## Selecting among crystals that contain indium by minimum direct gap

There are 11 crystals that contain indium to choose from. The aim is a minimum direct gap of 1.133 eV, within 0.030 eV. Candidates are calculated one after the other with r2SCAN+D3(BJ) in GPAW 26.7.0.

The table below gives the formation energy for each candidate. These values come from earlier calculations.

| candidate | structure | formation energy (eV/atom) |
|---|---|---|
| In4SeS3 | P-3m1 | -0.739 |
| AlIn7S8 | Cm | -0.802 |
| In2TeSe | Pmn2_1 | -0.551 |
| In5BiTe9 | Cm | -0.359 |
| GaInS2 | P-6m2 | -0.775 |
| Ga3In3Te2Se4 | Cm | -0.564 |
| GaIn5Te3Se3 | Cm | -0.543 |
| AlGaInP3 | P3m1 | -0.508 |
| In8Se5S3 | Cm | -0.702 |
| In4Bi2Te8Se | Cm | -0.356 |
| AlIn7Te8 | Cm | -0.448 |

Earlier results for crystals that contain indium help here. In them, formation energy and minimum direct gap mostly move in opposite directions. The choice of candidate follows from this.

First, AlIn7S8 is calculated. Its minimum direct gap is 1.466 eV.

This is above the target. A higher formation energy should help. In8Se5S3 has a formation energy of -0.702 eV/atom, and its result is 1.016 eV.

A linear estimate suggests a formation energy of about -0.728 eV/atom. No remaining candidate is closer to this than In4SeS3, at -0.739 eV/atom. The calculation gives 1.144 eV.

This crystal meets the target within the tolerance. No further candidates are needed.